**Finding a crystal with a target mean nearest-neighbour distance among crystals that contain tin**

We searched 11 crystals that contain tin for one with a mean nearest-neighbour distance of 2.2415 Å, to within 0.0300 Å. Candidates were calculated one after the other with r2SCAN in VASP.

The table below lists the mean atomic mass of each candidate, which is already known.

| candidate | mean atomic mass (u) |
|---|---|
| RbSn2N3O12 (R-3) | 31 |
| ZnSnO2 (Pm) | 54 |
| ZnSn2Pb3Se6 (P4mm) | 117 |
| Sn3PbS4 (R-3m) | 86 |
| LiAgAuSn (F-43m) | 108 |
| Hf3SnSe8 (P2) | 107 |
| YPtSn (half-Heusler) | 134 |
| Nb6GaSn (Pm-3) | 93 |
| GeSnTeS3 (P1) | 69 |
| Sn4Te3S (Pm-3m) | 111 |
| Si3Ge2Sn3 (P1) | 73 |

In earlier results for crystals that contain tin, the mean atomic mass and the mean nearest-neighbour distance mostly rise together, so that a higher mean atomic mass goes with a larger mean nearest-neighbour distance. We use this to pick candidates. The first candidate is Sn3PbS4, whose mean nearest-neighbour distance comes out as 2.9093 Å. Since the result is too high, we moved to a lower mean atomic mass and calculated RbSn2N3O12 (31 u), obtaining 1.5341 Å. From the last two results, a straight line suggests a mean atomic mass of about 59 u. The nearest candidate still available is ZnSnO2, with 54 u, and its result is 2.0561 Å. A straight line through the last two results puts the target at a mean atomic mass of about 62 u. Of the candidates left, GeSnTeS3 comes nearest (69 u), and it gives 2.3197 Å. We ended the search at this point. Both the values obtained so far and the rule used to pick candidates indicate that the wanted crystal should have a mean atomic mass between 54 u and 69 u. No candidate left untried lies in this window. The nearest value came from GeSnTeS3 (2.3197 Å).